The question is at which pressure the lattice parameter a of Tc (hcp) reaches 2.6953 Å, within 0.0020 Å. Calculations with PBEsol in VASP answer it. Calculations are available only at 0, 5, 10 and 20 GPa, so the answer must be chosen from these settings.

A first calculation at 0 GPa yields 2.7225 Å.

Because pressure usually shortens the lattice parameters, a value that is too high calls for a move to 10 GPa. That setting gives 2.6966 Å. This agrees with the target of 2.6953 Å within the tolerance, so the search ends after two runs.